**Finding the biaxial strain in the (001) plane that gives MgZn3O4 (Pmm2) a chosen volume per atom**

At which biaxial strain in the (001) plane does the volume per atom of MgZn3O4 (Pmm2) reach 12.442 Å³, within 0.005 Å³? Calculations with BLYP+D3 in SIESTA answer this. Calculations are available only at -1.5, -0.75, 0, +0.75 and +1.5 %.

The first run is made at 0 %. The result is 12.482 Å³. So far the value was too high. The search moved to -1.5 % because stretching a crystal usually gives it more volume. This run gave 12.407 Å³. By a linear estimate, the target lies at about -0.80 %. The run is made at -0.75 %, the nearest possible setting. It yields 12.444 Å³. The result lies within the tolerance. No further runs were needed.